Pressure as a control parameter for the effective hole mass of LaAl2BiO6 (P4_2/mcm)

Calculations with PBEsol in the unnamed plane-wave code are used to find the pressure at which the effective hole mass of LaAl2BiO6 (P4_2/mcm) is 0.960 mₑ, within 0.010 mₑ. The set of settings at which runs are possible is limited to 0, 4, 8, 12 and 16 GPa.

The initial run is made at 12 GPa and yields 0.755 mₑ. As the result is too low and its dependence on the setting is not yet known, a second run follows at 8 GPa, which yields 0.803 mₑ.

Since the last step moved towards the target without reaching it, the setting is advanced further, to 4 GPa, where the value is 0.964 mₑ. The result is within the tolerance, so the search is complete after three runs.